**Matching a desired minimum direct gap within a set of crystals of space group P-6m2**

The question here is which of 12 crystals of space group P-6m2 has a minimum direct gap of 1.981 eV, within 0.090 eV. The minimum direct gap is calculated with PBEsol in VASP 6.6.1, one candidate at a time.

The following table gives the formation energy of the candidates, as found in earlier calculations.

| candidate | formation energy (eV/atom) |
|---|---|
| Ca3SeS2 | -2.079 |
| Y2GaInS6 | -1.265 |
| Mg4Te3Se | -0.919 |
| K6CuAuO2 | -0.512 |
| Sc3InN4 | -1.423 |
| La2ScAlO6 | -3.368 |
| KSrSiO3F | -2.684 |
| LiAl2AgO4 | -2.335 |
| Mg2PBr | -0.766 |
| MgPbSeS | -0.872 |
| LaLuO3 | -3.316 |
| Sc5Al3N8 | -1.632 |

Since earlier results for crystals of space group P-6m2 show that a higher formation energy mostly goes with a smaller minimum direct gap, this trend serves as a guide in the search.

A first calculation for KSrSiO3F yields a minimum direct gap of 2.924 eV. Since the result is too high, we move to Sc5Al3N8, whose formation energy of -1.632 eV/atom is higher. Its result is 1.931 eV. It matches the target of 1.981 eV, and the search stops with this crystal.